## Finding the strain along [1-100] under uniaxial stress that gives ZnCoTe2 (R3m) a chosen density

Which strain along [1-100] under uniaxial stress gives ZnCoTe2 (R3m) a density of 5.89 g/cm³? A deviation of up to 0.01 g/cm³ is accepted. The density is calculated with MACE-MPA-0 in MACE. The available settings are -3, -1.5, 0 and +1.5 %. No others can be computed.

Start at 0 %. This gives 5.92 g/cm³. Current value: too high. Because stretching a crystal usually lowers its density, we move to +1.5 %. Result: 5.89 g/cm³. This meets the target, 5.89 g/cm³, within the tolerance. The search took two runs.